### Selecting from crystals that contain tungsten by formation energy

The task is to find, among 12 crystals that contain tungsten, a crystal with a formation energy of -0.4522 eV/atom, within 0.0300 eV/atom. The formation energy is computed for one candidate after another, using PET-OMAD-S in UPET 0.3.1.

Each candidate's mean atomic mass is given below. These values are known before the search begins.

```json
[
  {"candidate": "TiWN", "structure": "P4/nmm", "mean atomic mass (u)": 82},
  {"candidate": "VWN2", "structure": "Pmm2", "mean atomic mass (u)": 66},
  {"candidate": "Hf6W6Bi3Sb", "structure": "R3", "mean atomic mass (u)": 183},
  {"candidate": "W3MoN4", "structure": "P-6m2", "mean atomic mass (u)": 88},
  {"candidate": "Pt3W", "structure": "I4/mmm", "mean atomic mass (u)": 192},
  {"candidate": "TiTa2W", "structure": "C2/m", "mean atomic mass (u)": 148},
  {"candidate": "TaW", "structure": "Cmme", "mean atomic mass (u)": 182},
  {"candidate": "Re3WB8", "structure": "Imm2", "mean atomic mass (u)": 69},
  {"candidate": "CuW3", "structure": "P2/m", "mean atomic mass (u)": 154},
  {"candidate": "Hf2W5N7", "structure": "C2/m", "mean atomic mass (u)": 98},
  {"candidate": "TiTaW2", "structure": "P4/mmm", "mean atomic mass (u)": 149},
  {"candidate": "TiAl3WSn", "structure": "Fdd2", "mean atomic mass (u)": 72}
]
```

Earlier results give us a guide for crystals that contain tungsten. The mean atomic mass and the formation energy mostly rise together in them. So a higher mean atomic mass points to a higher formation energy.

First we take TaW. Its formation energy is -0.0246 eV/atom. The last result lies above the target. We pick TiTa2W, since its mean atomic mass of 148 u is lower. Its result is 0.0094 eV/atom. The result for TiTa2W moved away from the target. This goes against the rule of thumb. Clearly the mean atomic mass is not all that counts. We continue the search. We are above the target. We therefore move to a lower mean atomic mass. The candidate TiWN has 82 u and gives -0.4317 eV/atom. This is within the tolerance. So this crystal is the one we were looking for.